**Looking through single layers for a given electron affinity**

Which of 13 single layers has an electron affinity of 1.97 eV, within 0.07 eV? To find out, the electron affinity is calculated with r2SCAN+D3(BJ) in the unnamed plane-wave code for one candidate at a time. The table below lists the band gap of each candidate, as known from earlier calculations.

```json
[
  {"candidate": "ScSiSe3", "band gap (eV)": 1.628},
  {"candidate": "Bi2Sb4Te9", "band gap (eV)": 0.987},
  {"candidate": "Nb3ReSe8", "band gap (eV)": 0.214},
  {"candidate": "Au2SO4", "band gap (eV)": 2.110},
  {"candidate": "WS2", "band gap (eV)": 1.968},
  {"candidate": "NbBr2O", "band gap (eV)": 1.144},
  {"candidate": "AlCl3", "band gap (eV)": 6.313},
  {"candidate": "Zr2Hf3SeS9", "band gap (eV)": 1.367},
  {"candidate": "NbI2O", "band gap (eV)": 1.179},
  {"candidate": "Hf2TiSe4S2", "band gap (eV)": 0.458},
  {"candidate": "CdBr2", "band gap (eV)": 3.992},
  {"candidate": "ZnGa2S4", "band gap (eV)": 1.765},
  {"candidate": "HfTe2I2", "band gap (eV)": 1.401}
]
```

Earlier results for single layers show that those with a larger band gap mostly have a smaller electron affinity. We use this to guide the choice among the candidates.

The first candidate is NbI2O. Its electron affinity is 4.35 eV. Since the value is too high, we choose AlCl3, which has a larger band gap of 6.313 eV. The calculation yields 1.97 eV. This crystal therefore meets the target of 1.97 eV within the tolerance, and the search ends after two runs.